Using VASP 6.6.1 with PBE, we determined which pressure brings the lattice parameter c of Li2AlAgN2 (Pmn2_1) to 4.846 Å, allowing a deviation of 0.007 Å. Runs are available at 0, 3, 6 and 12 GPa and at no other settings.

A calculation at 12 GPa gives a value of 4.694 Å. Given that pressure usually shortens the lattice parameters, and that the value found so far is too low, the search continues at 3 GPa. The result there is 4.796 Å. From the last two runs, a linear estimate puts the target at approximately -1.4 GPa. At 0 GPa, the closest available setting, the value is 4.843 Å. This meets the target within the tolerance, and the search is therefore complete.